Target volume per atom among crystals that contain gallium

We look among 13 crystals that contain gallium for a volume per atom of 16.11 Å³ within 0.60 Å³, calculating one candidate after another with SevenNet-l3i5 in SevenNet.

Candidates with their known mean atomic mass:

\begin{tabular}{lrr}
\hline
candidate & structure & mean atomic mass (u) \\
\hline
GaAlP2 & P3m1 & 40 \\
AlGaAsP & I2\_12\_12\_1 & 51 \\
AlGa5As6 & P3m1 & 69 \\
Sc3GaN4 & P4/mmm & 33 \\
CsRbGa6 & Cm & 80 \\
Y2ScGaN4 & I4/mmm & 44 \\
La3GaO & Pm-3m & 100 \\
LuGaO3 & C2/m & 59 \\
AlGa3P4 & P3m1 & 45 \\
AlGa2InSe6 & Cm & 76 \\
ScGaCu2O4 & P-6m2 & 38 \\
GaHg2 & P-62m & 157 \\
MnGaNi2 & I4/mmm & 61 \\
\hline
\end{tabular}

Guide: for crystals that contain gallium, earlier results show a larger volume per atom mostly where the mean atomic mass is higher.

1. First: AlGaAsP, giving 22.11 Å³.
2. To come down, the search turns to a lower mean atomic mass: Sc3GaN4 (mean atomic mass 33 u) yields 11.20 Å³.
3. The last two results, joined by a straight line, point to a mean atomic mass near 41 u. GaAlP2, at 40 u, comes nearest and gives 20.85 Å³.
4. Too high. Next is ScGaCu2O4, whose mean atomic mass is lower (38 u). Result: 12.19 Å³.

The search closes without a find. Between 38 u and 40 u, where the results and the guiding rule put the mean atomic mass of the wanted crystal, there is no untried candidate. Of all results, the one for ScGaCu2O4 came closest, at 12.19 Å³.